### Biaxial strain in the (10-10) plane as a means of setting the band gap of ZnGeO3 (R-3)

The aim here is to find the biaxial strain in the (10-10) plane for which ZnGeO3 (R-3) has a band gap of 2.06 eV, within 0.01 eV, using PBE calculations in GPAW. Runs are limited to -1, -0.5, 0, +0.5 and +1 %, and no intermediate settings are available.

A first calculation is made at 0 % and gives 2.10 eV. This is too high, and a single run does not show which way to go, so a second run is made at +0.5 %. It gives 2.06 eV. The target value is thus reached within the tolerance, and the search ends at this point.